The task is to find, among 8 crystals that contain selenium, a crystal whose minimum direct gap is 1.409 eV, to within 0.040 eV. Each candidate is calculated in turn with optB88-vdW in SIESTA 5.4.2. These calculations start from structures that had been relaxed with r2SCAN, not with the method used for the values themselves. The following table lists the candidates together with their mean atomic mass, which is already known.

| candidate | structure | mean atomic mass (u) |
|---|---|---|
| Cd3TeSeS | Imm2 | 95.98 |
| Ba4Y2ScSbSe10 | Cm | 93.53 |
| Mg2Cd2HgTeSe4 | C2 | 91.75 |
| Mg2Zn2SeS3 | P3m1 | 44.32 |
| Ga2TeSeS | Cc | 75.62 |
| Ba4Y2ScGaSe10 | Cm | 90.64 |
| Ba4Y2ScAlSe10 | Cm | 88.27 |
| Ba4Y2ScInSe10 | Cm | 93.15 |

In earlier results for crystals that contain selenium, the mean atomic mass and the minimum direct gap have mostly moved in opposite directions, so that a higher mean atomic mass usually means a smaller minimum direct gap. We follow this pattern when choosing the next candidate.

1. The first candidate is Ba4Y2ScInSe10, with a minimum direct gap of 1.508 eV.
2. This is too high, so a crystal with a higher mean atomic mass comes next: Cd3TeSeS, with 95.98 u. It gives 0.508 eV.
3. As the value falls short of the target, a crystal with a lower mean atomic mass is chosen next. This is Ba4Y2ScSbSe10, at 93.53 u, and the result is 1.383 eV.

Since the result lies within the tolerance of the target, this is the crystal we were searching for.